We want to find the pressure at which LiInO2 (P4/mmm) has a volume per atom of 10.04 Å³, to within 0.06 Å³, using rev-vdW-DF2 in VASP. The calculations can only be carried out at 0, 5, 10, 15 and 20 GPa, so the answer has to come from among these settings.

The first run, at 0 GPa, gives 10.42 Å³. Our current value is too high. Physics points the way here: pressure lowers the volume per atom. Following that, we moved to 10 GPa and obtained 9.78 Å³. Drawing a straight line through the last two results puts the target near 5.9 GPa, so we run at 5 GPa, the closest setting available, and get 10.07 Å³. With that, the result sits within the tolerance of the target, and the search closes after three runs.